### Tuning the in-plane stress of TiSiC2 (R3m) by biaxial strain in the (0001) plane

The question here is at which biaxial strain in the (0001) plane the in-plane stress of TiSiC2 (R3m) comes within 0.80 GPa of −9.59 GPa. I answered it with r2SCAN calculations in the unnamed plane-wave code. I can only run the calculation at the following settings: -2, -1, +1 and +2 %.

My first run was at +1 %, and the result is 4.01 GPa. The current value is too high. From physics, more stretching needs more tensile stress. The next setting is therefore −1 %, and there the value is −4.34 GPa. Drawing a straight line through the last two points puts the target at about −2.3 %. At −2 %, the closest available setting, the result is −9.06 GPa. I accepted this value, since it lies within the tolerance, and made no further runs.

For reference, I give every run in the table below, in the order of calculation.

<table>
<tr><th>strain (%)</th><th>in-plane stress (GPa)</th></tr>
<tr><td>1</td><td>4.01</td></tr>
<tr><td>−1</td><td>−4.34</td></tr>
<tr><td>−2</td><td>−9.06</td></tr>
</table>